I want to find the strain along [001] under uniaxial stress at which the volume per atom of HfC (rock salt) reaches 12.32 Å³, within 0.02 Å³, using PET-MAD-S 1.6 calculations in UPET 0.3.1. For this, I am restricted to runs at -2, -1, 0, +1 and +2 %.

The first run, at 0 %, gives 12.50 Å³. Result is too high. From physics, stretching a crystal usually gives it more volume. Next I ran -1 %, and it gave 12.42 Å³. Drawing a straight line through the last two points puts the target near -2.2 %. At -2 %, the nearest available, the result is 12.33 Å³. Done. -2 % gives 12.33 Å³, close enough to 12.32 Å³.